There are 13 crystals that contain arsenic to choose from. We want one whose density is 7.10 g/cm³, to within 0.10 g/cm³. The density is calculated for each candidate in turn, with GPAW at the PBEsol level. Known values of mean atomic mass for the candidates:

| candidate | structure | mean atomic mass (u) |
|---|---|---|
| Al2Ga3InAs6 | Pm | 68.96 |
| AlGa5As6 | P31m | 68.76 |
| RbCo2As2 | I4/mmm | 70.64 |
| Mg2AsI | R3m | 62.61 |
| NaLaMg4As4 | P2/m | 55.88 |
| AlGa4As5 | Imm2 | 68.05 |
| CaSbAsO6 | P312 | 36.97 |
| Ba4As3 | I-43d | 110.58 |
| Al2Ga2SbAs3 | Amm2 | 67.49 |
| CdSnAs2 | R-3m | 95.24 |
| SbAs | P4/mmm | 98.34 |
| NiPtAs | P4/nmm | 109.56 |
| Al3BSbAs3 | Ima2 | 54.79 |

The choice is guided by earlier results for crystals that contain arsenic. They show that a higher mean atomic mass mostly comes with a higher density. First up is AlGa4As5, with a density of 4.91 g/cm³. Too low. We move to a higher mean atomic mass and try CdSnAs2 (95.24 u). The result is 7.13 g/cm³. This crystal meets the target of 7.10 g/cm³ within the tolerance. We stop here, after two runs.